**Setting the band gap of MgZnTe2 (P3m1) by varying the biaxial strain in the (0001) plane**

For MgZnTe2 (P3m1), we look for the biaxial strain in the (0001) plane that brings the band gap to 1.092 eV, within 0.030 eV. The runs are done with PBE in Quantum ESPRESSO 7.5. Runs can only be done at -1, 0, +1 and +2 %. Nothing in between is available.

Starting at +2 %, the calculation returns 1.047 eV. Run 1 was at an end of the available range. The value was too low. The search continues on the one remaining side. Setting 0 % gives 1.231 eV. The runs at 0 % and +2 % fall on either side of the target. A run at +1 %, between the two, yields 1.175 eV. The search ends without a setting inside the tolerance. 1.092 eV falls between the results for +1 % and +2 %. Closest: +2 %, with 1.047 eV. Interpolating linearly between the two gives roughly +1.6 %.